The goal is a minimum direct gap of 1.360 eV, within 0.002 eV, for ZnSe (wurtzite), and the setting we vary is the biaxial strain in the (0001) plane. All runs use PBE+rVV10L in VASP 6.6.1. Before these calculations, all structures were relaxed with PBEsol. Only the settings -1, 0, +1 and +2 % are available for runs, so the search is limited to these.

Starting from +2 %, the result is 1.240 eV. The first run used the setting at the very end of the range, and its result came out too low. That leaves only the settings on one side of it, so the next run used +1 %, which gave 1.337 eV. The last step went the right way but not far enough, so the next run goes further, to 0 %. It gives 1.354 eV. The value changed the right way but fell short, so we push on to -1 %, which yields 1.359 eV. The result is within the tolerance, which completes the search after four runs.